A search over films that contain gallium for a given band gap

Which of 9 films that contain gallium has a band gap of 2.00 eV, within 0.08 eV? The band gap is calculated for one candidate at a time, with r2SCAN in the unnamed plane-wave code.

For each candidate, the mean nearest-neighbour distance has already been calculated. These values are collected in the following table.

```
candidate	crystal structure	film	mean nearest-neighbour distance (Å)
GaIn4Bi3As2(100)	I-4m2	4.6 Å	2.699
GaInAsN(11-20)	R3m	3.8 Å	2.038
Ga6Sb2AsP3(100)	C2	6.1 Å	2.404
Sc2Ta2GaAs(110)	F222	11.4 Å	2.714
CaGa2(10-10)	P6_3/mmc	11.5 Å	2.809
Ga3Sb2P(010)	Imm2	18.7 Å	2.461
Al2GaInSbAs3(010)	Cm	4.2 Å	2.451
Al3GaP2N2(11-20)	P3m1	3.5 Å	1.975
AlGa2In3P6(100)	C2	18.0 Å	2.408
```

Among films that contain gallium, a larger mean nearest-neighbour distance has mostly been found together with a smaller band gap in earlier results. The search makes use of this.

The calculation for Ga6Sb2AsP3(100), the first candidate, yields 0.70 eV.

Too low. We move to a smaller mean nearest-neighbour distance and take GaInAsN(11-20), whose mean nearest-neighbour distance is 2.038 Å. The result is 2.04 eV.

This crystal is therefore the one that was sought, and the search ends here.